Picking out one of the films with (001) faces by its electron affinity

We're looking among 12 films with (001) faces for one with an electron affinity of 0.8 eV, give or take 0.2 eV. Each candidate is calculated with PBEsol in GPAW, one after the other.

The table below lists the band gap for every candidate, taken from earlier calculations.

| candidate | crystal structure | film | band gap (eV) |
|---|---|---|---|
| Al2SiO5(001) | Cmcm | 13.6 Å | 4.8 |
| SnPbF4(001) | – | 8 Å, Sn at the surface | 3.8 |
| ZrGeSeO3(001) | – | 10 Å, Se at the surface | 0.3 |
| GeTe(001) | P4/nmm | 13.3 Å | 0.4 |
| C(001) | Ia-3 | 8.9 Å, H-capped | 2.5 |
| In2O3(001) | C2/c | 10.6 Å | 1.4 |
| AlHO2(001) | Pa-3 | 7.1 Å | 4.1 |
| RuSe2(001) | Pa-3 | 5.9 Å | 0.5 |
| HfTiO4(001) | P2_1 | 10.2 Å | 2.5 |
| GaAs(001) | Pa-3 | 3.5 Å | 1.7 |
| NaBH4(001) | P4_2/nmc | 5.8 Å | 5.8 |
| Al2Ge2O7(001) | C2/c | 13.7 Å | 3.2 |

Earlier results for films with (001) faces show that those with a larger band gap mostly have a smaller electron affinity. That gives us a way to choose the next candidate. So we try ZrGeSeO3(001) first, and the electron affinity is 4.6 eV. The value is above the target, so we move to Al2SiO5(001), with its larger band gap of 4.8 eV. It gives 3.1 eV. Too high. We go to a larger band gap and take NaBH4(001), whose band gap is 5.8 eV. That gives 0.9 eV. This is close enough to the target of 0.8 eV, so the search can stop with this crystal.